Setting the maximum zone-centre phonon frequency without LO shift of Pb2TeS (R-3m) through the biaxial strain in the (0001) plane

Calculations with r2SCAN in VASP are used to find the biaxial strain in the (0001) plane that brings the maximum zone-centre phonon frequency without LO shift of Pb2TeS (R-3m) to 170.18 cm⁻¹, within 0.50 cm⁻¹. Calculations are available only at the following settings: -1.5, 0, +1.5 and +3 %.

The run at 0 % comes first and gives 166.52 cm⁻¹. The value is too low. With only one run the direction is unknown, so a second run follows at -1.5 %, giving 169.86 cm⁻¹. The value falls inside the tolerance around the target, 170.18 cm⁻¹, and the search ends.